**Search over the biaxial strain in its plane for a target film height of YCl (single layer)**

We searched for the biaxial strain in its plane that brought the film height of YCl (single layer) to 6.37 Å, within 0.01 Å, using PBEsol calculations performed with VASP. The grid of settings comprised -1.2, 0, +1.2 and +2.4 % only.

The search began at 0 %, where the value was 6.32 Å. The value was too low. To establish which way to proceed, a second run was carried out at -1.2 %, with the result 6.37 Å. The target was met at -1.2 %, where the calculation gave 6.37 Å.